Calculations with r2SCAN in VASP 6.6.1 were made, one candidate at a time, to find which of 14 films with (010) faces that contain sulfur had an ionisation energy of 5.34 eV within 0.07 eV. These calculations used structures relaxed previously with PBEsol. Earlier calculations had already given the band gap of every candidate. These values are listed below.

| candidate | crystal structure | film | band gap (eV) |
|---|---|---|---|
| As2Te2S(010) | Cm | 3.9 Å | 1.488 |
| La3B3S2O7(010) | – | 8 Å, S at the surface | 2.298 |
| SnS(010) | Pnma | 4.0 Å | 1.465 |
| ZrTiS4(010) | P2_1/m | 3.7 Å | 1.662 |
| Pb6SeS5(010) | C2/m | 18.9 Å | 0.288 |
| LiGaS2(010) | Pna2_1 | 15.8 Å | 3.432 |
| NaLiS2(010) | C2/m | 11.4 Å | 1.407 |
| AlAgSeS(010) | Cc | 8.2 Å | 2.237 |
| CuAgS(010) | Cmcm | 13.5 Å | 0.446 |
| MgCd3S4(010) | P2_1/m | 7.6 Å | 0.947 |
| BaCSNCl(010) | P2_1/m | 9.1 Å | 4.429 |
| BiSbTe2S(010) | Pm | 14.7 Å | 0.689 |
| CdHg2Te2S(010) | – | 14 Å, S at the surface | 0.424 |
| Sb2TeSeS(010) | P2_1/m | 8.1 Å | 1.410 |

Among films with (010) faces that contain sulfur, earlier results had shown that the ionisation energy was mostly higher where the band gap was larger. The candidates were picked with this in mind.

The search began with BiSbTe2S(010), which gave 4.99 eV. This was too low, so a crystal with a larger band gap came next: NaLiS2(010), whose band gap was 1.407 eV. It gave 4.95 eV. Against the rule of thumb, NaLiS2(010) took the result further from the target. The band gap was clearly not the only factor, and the search continued. Since the value fell short of the target, AlAgSeS(010), with its larger band gap of 2.237 eV, was taken next, giving 5.98 eV. From the last two results, a linear estimate placed the target near a band gap of 1.721 eV. The candidate closest to this, ZrTiS4(010) with 1.662 eV, gave 6.61 eV. With ZrTiS4(010), the result moved away from the target despite its band gap. The rule of thumb did not hold here, and the search went on. Since the value exceeded the target, Sb2TeSeS(010), with its smaller band gap of 1.410 eV, was taken next, giving 5.16 eV. A straight line through the last two results put the target at a band gap of about 1.441 eV. Of the candidates left, SnS(010) came nearest, at 1.465 eV, and gave 5.34 eV. That result was within the tolerance, and the search among the crystals ended with this one.